The aim of this search is an ionisation energy of 8.7 eV within 0.1 eV among 13 single layers. The ionisation energy of each candidate was calculated individually with HSE06 in the unnamed code. The crystal structures had been relaxed with PBEsol before these calculations. Each candidate's band gap was already available from earlier calculations. I list them here.

```
candidate   band gap (eV)
Ga3Te2S              2.43
CuCl2                2.47
SnO2                 4.41
Li3Ga2InS6           3.57
MnNiCl4              3.55
SbBrO                2.43
Y2Te2Se              1.41
MnPO3                4.42
Sc2SnTe4             0.93
Li3ScGa2S6           3.56
Bi2Te2Se             1.37
AlInSe2              2.32
InClO                4.26
```

In earlier results for single layers, the ones whose band gap is larger mostly have an ionisation energy that is higher. This trend, which I apply only within single layers, guided the choice.

Starting with Ga3Te2S, I obtain 5.7 eV. Since the result falls short of the target, the next candidate has a larger band gap. I took SnO2 (4.41 eV) and obtained 9.6 eV. A linear estimate from the last two points gives a band gap of about 3.95 eV, so I chose InClO, whose band gap of 4.26 eV is the nearest among the remaining candidates. This gives 8.7 eV. This crystal is therefore the one I was looking for.